Target: a mean nearest-neighbour distance of 2.1920 Å for KLaZr2O6 (Pmm2), within 0.0008 Å, set by pressure. Runs use MACE-MPA-0 in MACE 0.3.16. Runs can be performed at 0, 2, 4, 6 and 8 GPa and at no other setting.

First run: 0 GPa, with 2.1982 Å. So far the value is too high, and pressure usually brings the atoms closer together. This points to 2 GPa, which gives 2.1943 Å.

A straight line through the last two runs reaches the target at about 3.2 GPa. The nearest available setting, 4 GPa, gives 2.1903 Å. Between the neighbouring settings 2 GPa and 4 GPa, the results pass the target 2.1920 Å without either coming within the tolerance. Setting 4 GPa comes closest, with 2.1903 Å. By linear interpolation the target would be reached at about 3.1 GPa.